### Finding the pressure at which CsRbPb2I6 (P4/mmm) reaches a target density

Exercise: at which pressure does the density of CsRbPb2I6 (P4/mmm) reach 5.38 g/cm³, within 0.06 g/cm³? Calculations with PBEsol in GPAW answer this. The available settings are limited to 0, 1.5, 3, 4.5 and 6 GPa.

At 0 GPa, the first run gives 4.73 g/cm³.

With the value too low and given that pressure raises the density, the search moves to 3 GPa. Result: 5.38 g/cm³.

This meets the target: at 3 GPa the value is 5.38 g/cm³, after two runs.